For TiSi2O6 (C2), the biaxial strain in the (001) plane is sought at which the volume per atom equals 15.696 Å³ within 0.040 Å³. The search uses PBE as implemented in the unnamed plane-wave code. Runs may be carried out at -1.5, -0.75, 0, +0.75 and +1.5 %, and at no other settings.

A first calculation at 0 % returns 15.329 Å³.

It is known that stretching a crystal usually gives it more volume. With the present value too low, the search therefore moves to +1.5 %, which returns 15.700 Å³.

This is within tolerance of the target, so the search ends here.

An interpolation between runs places the exact value of 15.696 Å³ at around +1.484 %.